The biaxial strain in the (111) plane required for a chosen net spin moment per atom in Fe7Ni (Im-3m)

We want the biaxial strain in the (111) plane at which Fe7Ni (Im-3m) has a net spin moment per atom of 2.230 μB, to within 0.006 μB. The runs use PBE in GPAW 26.7.0. The available settings are -1.6, -0.8, 0, +0.8 and +1.6 %. There are no runs at any other setting.

The first run is at +0.8 % and gives 2.294 μB. 0 % next, since the result is too high and a single run shows no direction. It gives 2.259 μB.

A straight line through the last two runs reaches the target at about -0.66 %. The nearest available setting is -0.8 %, which gives 2.228 μB. This lies within the tolerance of the target, and the search is done.